The task is to find which of 15 crystals that contain cadmium has a band gap of 1.821 eV, within 0.100 eV. The band gap is calculated for one candidate at a time with G0W0@PBEsol in VASP. The relaxation of the structures was carried out with r2SCAN, before the calculations reported here.

For every candidate, the mean atomic mass is known beforehand and given below.

| candidate | structure | mean atomic mass (u) |
|---|---|---|
| CdGe2SnO7 | C2 | 44.40 |
| Cd3HgSe2S2 | P3m1 | 94.99 |
| CdSe | zinc blende | 95.69 |
| CdTe | rock salt | 120.00 |
| Cd4Se3S | P3m1 | 89.83 |
| GaCdS2Cl | P2/m | 56.34 |
| MgZn2CdO4 | Pm | 41.43 |
| Zn3CdO4 | P-4m2 | 46.57 |
| Mg3Be2CdTe6 | Cm | 80.75 |
| CdSbO3 | R3 | 56.43 |
| CdTe | zinc blende | 120.00 |
| InCdS2Cl | P2/m | 65.36 |
| Mg4BeCdTe6 | Cm | 82.02 |
| Be5CdTe6 | P31m | 76.92 |
| CaCdC2O6 | R-3 | 27.25 |

The search is guided by a trend seen in earlier results for crystals that contain cadmium. Those with a higher mean atomic mass mostly have a smaller band gap. For the first candidate, CdTe (rock salt), the calculation gives 0.000 eV. That is too low, so the next candidate has a lower mean atomic mass: Mg4BeCdTe6, with 82.02 u. It gives 3.213 eV. Fitting a straight line to the last two results places the target at a mean atomic mass of about 98.47 u. CdSe, at 95.69 u, is the closest of those left, and its result is 1.161 eV. From a straight line through the last two points, the target should lie near a mean atomic mass of 91.29 u. Among the remaining candidates, Cd4Se3S (89.83 u) is closest, and it yields 1.215 eV. The search ends here without a match. Judging from the results so far and the rule that guided the search, the crystal we want should have a mean atomic mass between 82.02 u and 89.83 u, but none of the untried candidates falls in that range. The closest result was that of Cd4Se3S, at 1.215 eV.